For MnFeCo2Ni4 (Pmm2) I looked for the biaxial strain in the (001) plane that gives a mean nearest-neighbour distance of 2.40 Å, accepting a deviation of up to 0.01 Å. The calculations were done with MEAM in LAMMPS 22 Jul 2025. I can run the calculation at -4.5, -3, -1.5 and 0 % and at no other setting.

The first run, at -3 %, gives 2.44 Å.

Status: the value is too high. From physics, stretching a crystal usually moves its atoms apart. I therefore ran -4.5 % next, which returned 2.40 Å. This value is acceptable, and I stopped the search.